The density of ZrVN2 (P4/mmm) as a function of strain along [110] under uniaxial stress: locating a target value

We look for the strain along [110] under uniaxial stress that brings the density of ZrVN2 (P4/mmm) to 6.80 g/cm³, allowing a tolerance of 0.01 g/cm³. The calculations use PBEsol in VASP 6.6.1. Calculations are available only at 0, +0.75, +1.5 and +2.25 %, so the answer has to be one of these settings.

The first run, at +0.75 %, gives 6.77 g/cm³. Because stretching a crystal usually lowers its density and the current value is too low, the search moves to 0 %. The result there is 6.80 g/cm³. This is within the tolerance, so the search ends here.